Goal: among 12 crystals of space group P-6m2 that contain germanium, a crystal with a density of 15.412 g/cm³ (within 0.300 g/cm³). Each candidate was run singly with PBE in SIESTA. The table gives the known mean atomic mass of every candidate.

| candidate | mean atomic mass (u) |
|---|---|
| ZrTiGe2 | 71.09 |
| Na6GeS | 30.33 |
| Pt4Si3Ge3 | 108.25 |
| Sc2AgGeN4 | 40.80 |
| ZrWGe2 | 105.08 |
| La2AgPtGe2 | 121.00 |
| HfTiGe2 | 92.90 |
| Ni4SiGe | 55.91 |
| La2CdPtGe2 | 121.76 |
| La2ZnPtGe2 | 113.92 |
| LaIr3SiGe | 136.05 |
| CdAu2Pt2Ge | 161.52 |

Earlier results for crystals of space group P-6m2 that contain germanium showed that those with a higher mean atomic mass mostly had a higher density. This guided the choice of candidates.

1. First candidate: Na6GeS. Its density came out as 1.921 g/cm³.
2. Since the value was too low, the next candidate needed a higher mean atomic mass. CdAu2Pt2Ge, at 161.52 u, was run and gave 15.266 g/cm³.

Its result lay within the tolerance, so this was the crystal looked for. The search ended after two runs.